### Work function of ZrTi2 (P-6m2) as a function of thickness of a film with (11-20) faces: locating a target value

Using VASP with r2SCAN, a series of runs is made to locate the thickness of a film with (11-20) faces at which the work function of ZrTi2 (P-6m2) matches 4.246 eV to within 0.010 eV. Only the settings 4.7, 7, 9.4 and 11.7 Å are available for these runs.

The search begins at 4.7 Å, where the value is 3.447 eV. Next is 7 Å, which gives 4.248 eV. It was chosen because the first run, at an extreme of the range, gave a value below the target, so only one side of the range was left to search. That lies within tolerance of the target of 4.246 eV, and the search stops after two runs.